Which of 9 crystals that contain selenium has an extinction coefficient at 589 nm of 1.06, within 0.10? To find out, the extinction coefficient at 589 nm is calculated with r2SCAN in VASP 6.6.1, one candidate at a time.

Each candidate's band gap has been calculated before, and those values are collected below.

```
candidate      structure  band gap (eV)
HgSnSe              Cmme            0.0
CdCu2GeSe4         I-42m            0.2
InCuSe2            P-4m2            0.0
LaSeO               Cmce            0.9
ZnCu2SiSe4         I-42m            0.8
CuAgHgSiSe4          I-4            0.2
TiSe2               Pbcn            0.2
MgGe2SeS2         I4/mmm            0.7
Al3GaTe2Se2S2         P1            2.2
```

In earlier calculations on crystals that contain selenium, a larger band gap has mostly been accompanied by a lower extinction coefficient at 589 nm, which gives the search a sensible direction.

1. To start with, MgGe2SeS2 is calculated and gives 2.30.
2. The value lies above the target. A larger band gap is needed, and LaSeO, with 0.9 eV, gives 0.21.
3. On a linear estimate from the last two results, the target lies at a band gap near 0.8 eV. ZnCu2SiSe4, with 0.8 eV, is the closest of the remaining crystals and gives 0.50.

After three runs, the search ends without a match. Judging by the results gathered so far and the rule that steered the search, the crystal we are looking for should have its band gap somewhere between 0.7 eV and 0.8 eV, yet none of the candidates still untried falls in that window. The nearest result came from ZnCu2SiSe4, at 0.50.